## Biaxial strain in the (001) plane required for a target effective electron mass in Al3Ga2As5 (I-4m2)

Task: find the biaxial strain in the (001) plane at which the effective electron mass of Al3Ga2As5 (I-4m2) reaches 0.339 mₑ, within 0.010 mₑ. Calculations with r2SCAN+D3(BJ) in VASP answer this. Permitted settings for the runs are -1.6, 0, +0.8 and +1.6 %. Intermediate values are not available.

The search begins at 0 %, with a result of 0.161 mₑ. The result falls short of the target. A second run at -1.6 %, to find the direction, gives 0.341 mₑ.

This is close enough to 0.339 mₑ. The search is complete. Exactly 0.339 mₑ corresponds to roughly -1.582 %, by interpolation between the runs.